Which thickness of a hydrogen-capped film with (001) faces gives Ge (P4_32_12) the wanted minimum direct gap

The question was at which thickness of a hydrogen-capped film with (001) faces the minimum direct gap of Ge (P4_32_12) reached 1.639 eV, within 0.040 eV. We answered it with PBE calculations in VASP 6.6.1. The geometries came from an earlier relaxation with PBEsol. We could run the calculations at 5.3, 7, 8.8 and 10.5 Å and at no other settings.

The search began at 5.3 Å, which gave 2.055 eV.

The first run had used the setting at one end of the range. Its result was too high. Only settings on one side were left. The next was 8.8 Å. It gave 1.514 eV.

The runs at 5.3 Å and 8.8 Å bracketed the target. The next run was at 7 Å, in between. It gave 1.612 eV.

That fell within the tolerance. No further run was needed.